For LaCuO2 (R-3m), I'm looking for the pressure that gives a volume per atom of 18.277 Å³ ± 0.100 Å³, using CHGNet 0.3.0 in the chgnet package. The settings we could run are 0, 4, 8 and 16 GPa. Nothing in between was computed.

At 8 GPa the result is 17.085 Å³.

Pressure lowers the volume per atom. Given that the value is too low, 0 GPa is the sensible next setting, and it gives 18.248 Å³.

Good enough. The search ends here, after two runs in total.